Picking one of the crystals of space group P4/nmm by its longitudinal speed of sound

Which crystal should we pick? The candidates are 13 crystals of space group P4/nmm. The goal is a longitudinal speed of sound of 7.035 km/s, within 0.200 km/s. We compute the longitudinal speed of sound of each candidate separately, with r2SCAN in the unnamed plane-wave code. Earlier calculations give the mean nearest-neighbour distance of each candidate. They are listed below.

| candidate | mean nearest-neighbour distance (Å) |
|---|---|
| KLaHfO4 | 2.168 |
| NbPO5 | 1.594 |
| HfTaC2 | 2.229 |
| WSiGe | 2.590 |
| HfSiS | 2.599 |
| NaMgBi | 3.057 |
| ThSbTe | 3.241 |
| RbMgBi | 3.262 |
| ZrGeTe | 2.868 |
| KMgBi | 3.220 |
| TaNbC2 | 2.223 |
| NaMgP | 2.693 |
| CsMgBi | 3.306 |

Here a rule from crystals of space group P4/nmm helps. As the mean nearest-neighbour distance goes up, the longitudinal speed of sound mostly goes down in these crystals. We choose accordingly. The first candidate is NaMgBi. Its longitudinal speed of sound comes out at 3.102 km/s. To bring the value up, the next candidate has a smaller mean nearest-neighbour distance: KLaHfO4 (2.168 Å). The result is 4.973 km/s. Since the value is too low, a crystal with a smaller mean nearest-neighbour distance is chosen next. This is NbPO5, with 1.594 Å, and it gives 6.935 km/s. That is our crystal. In total we made three runs.